# Mean nearest-neighbour distance of ZrZn2 (cubic Laves) as a function of pressure, and where it meets the target

We want to know at which pressure the mean nearest-neighbour distance of ZrZn2 (cubic Laves) comes to 2.6746 Å, give or take 0.0030 Å. The calculations were done with PBEsol in VASP 6.6.1. Keep in mind that we can run it at 0, 2.5, 5 and 7.5 GPa, and at no other setting.

At 5 GPa, the first calculation gave 2.6889 Å. The value so far is too high. Since pressure usually brings the atoms closer together, the next setting belongs on the side that corrects this, so I tried 7.5 GPa, which gives 2.6734 Å. That meets the target within the tolerance, so there was no need to go further. In all, the search used two runs.